This experiment determines, with PET-MAD-S 1.6+D3(BJ) in UPET 0.3.1, the biaxial strain in the (010) plane at which ZrCl4 (P2/c) has a strain normal to the plane within 0.20 % of -0.61 %. Calculations can be carried out at the following settings only: -2.4, -1.2, +1.2 and +2.4 %.

An initial run at -1.2 % returns 0.91 %.
At this stage the result is too high, and a crystal that is stretched in a plane usually gets thinner across it. Setting +2.4 % is therefore run next. It gives -1.34 %.
The last two runs, joined by a straight line, place the target at about +1.2 %. At +1.2 %, the nearest setting available, the result is -0.71 %.
The result agrees with the target of -0.61 % to within the tolerance, so the search is complete after three runs.